**Reaching a chosen band gap in MgZnSe2 (P3m1) by adjusting strain along [0001] under uniaxial stress**

The question here concerns MgZnSe2 (P3m1): what strain along [0001] under uniaxial stress brings its band gap to 1.66 eV, give or take 0.01 eV? Calculations with vdW-DF-C09, carried out in SIESTA, provide the answer. The structures used here were not relaxed with the same method but had been relaxed beforehand with r2SCAN. For this question we are restricted to runs at 0, +1.5, +3 and +4.5 %.

A first calculation at 0 % returns 1.79 eV. The first run already used a setting at one end of the available range, and its value came out too high. Only settings on one side of it are therefore left to try, so the search moves on to +1.5 %, which gives 1.73 eV.

From the last two points, a straight line hits the target at about +3.2 %. Running at +3 %, as close as the settings allow, yields 1.66 eV. That is within the tolerance around the target of 1.66 eV, which brings the search to an end.